# Tuning the volume per atom of TiRu (CsCl type) by pressure

This section records a search for the pressure at which the volume per atom of TiRu (CsCl type) equals 14.496 Å³ to within 0.020 Å³. All runs used PBE in CP2K. Only the settings 0, 1.5, 3, 4.5 and 6 GPa are open to calculation here.

My first run was at 0 GPa, and the result is 14.701 Å³. The current value is too high. From physics, pressure lowers the volume per atom. The next setting is therefore 1.5 GPa, and there the value is 14.598 Å³. Drawing a straight line through the last two points puts the target at about 3.0 GPa. At 3 GPa, the closest available setting, the result is 14.500 Å³. That result lies close enough to the target of 14.496 Å³, and the search stops after three runs.